Which of 11 crystals of space group P-43m has a Debye temperature of 217 K, within 30 K? We answer this by calculating candidates one by one with PET-OMAD-S in UPET 0.3.1. The following table gives the mean nearest-neighbour distance of the candidates, as found in earlier calculations.

| candidate | mean nearest-neighbour distance (Å) |
|---|---|
| Mg3BeSe4 | 2.378 |
| B4PN3 | 1.663 |
| Si3SnC4 | 1.939 |
| Li4Zn4AsP3 | 2.471 |
| Cd4Te3S | 2.655 |
| Mg4Ag3AuSb4 | 2.777 |
| B4Sb3As | 2.169 |
| In4AsN3 | 2.252 |
| Cd4Te3Se | 2.719 |
| Zn3GaN4 | 1.940 |
| Zn4Te3Se | 2.535 |

In earlier results for crystals of space group P-43m, the mean nearest-neighbour distance and the Debye temperature mostly move in opposite directions, those with a larger mean nearest-neighbour distance having a lower Debye temperature. We follow this trend in choosing.

Starting with Mg3BeSe4, we obtain 281 K. The result is too high. Following the rule of thumb, we pick Zn4Te3Se, which has a larger mean nearest-neighbour distance of 2.535 Å, and obtain 229 K. This is the crystal we wanted, and the search ended after two runs.